### Pressure needed for the target mean nearest-neighbour distance of SrZrAl2O6 (R32)

This report tracks a search for the pressure that brings the mean nearest-neighbour distance of SrZrAl2O6 (R32) to 1.952 Å within 0.002 Å, using PBE in Quantum ESPRESSO 7.5. Runs are possible only at 0, 3, 6 and 12 GPa.

Starting at 0 GPa gives 1.972 Å. It is known that pressure usually brings the atoms closer together. With the value too high, the next setting is 6 GPa, and it gives 1.952 Å. This is within tolerance of the target, so the search ends.